Screening crystals of space group Cm that contain oxygen for a specified band gap

Among 12 crystals of space group Cm that contain oxygen, a crystal is sought with a band gap of 2.00 eV, within a tolerance of 0.10 eV. The band gap of each candidate is calculated in turn with PBEsol+D3(BJ), using GPAW 26.7.0. The crystal structures had been relaxed beforehand with PBEsol.

Each candidate is listed below with its mean atomic mass, which does not need to be calculated.

| candidate | mean atomic mass (u) |
|---|---|
| MgSiO3 | 20 |
| Al3InO6 | 29 |
| ZnSiO3 | 28 |
| AlGaO3 | 29 |
| MgZnO2 | 30 |
| AlInO3 | 38 |
| AlGa3O6 | 33 |
| MgZn2CdO4 | 41 |
| MgZnCdO3 | 42 |
| SnSiO3 | 39 |
| Mg2ZnCd3O6 | 46 |
| GaInO3 | 47 |

In earlier results for crystals of space group Cm that contain oxygen, the mean atomic mass and the band gap mostly move in opposite directions, those with a higher mean atomic mass having a smaller band gap. This serves as a guide to the choice.

AlGa3O6 is calculated first and gives 2.66 eV. The result lies above the target. A candidate with a higher mean atomic mass is therefore selected, namely AlInO3, at 38 u, and its calculation yields 2.02 eV. Accordingly, this is the crystal that was looked for, and no further candidates need be examined.